We look for the strain along [1-100] under uniaxial stress that gives InSe (P6_3/mmc) a mean nearest-neighbour distance of 2.6573 Å, to within 0.0005 Å. Each run is a PET-OMat-S+D3(BJ) calculation in UPET. Only a limited set of settings is available. It consists of -1, 0, +1 and +2 %.

The search begins at 0 %, with a result of 2.6626 Å. Here the result is too high. It is known that stretching a crystal usually moves its atoms apart. Following this, we try -1 %. It yields 2.6570 Å. The result matches 2.6573 Å within the tolerance. We stop here. Between the runs, an interpolation puts exactly 2.6573 Å at about -0.95 %.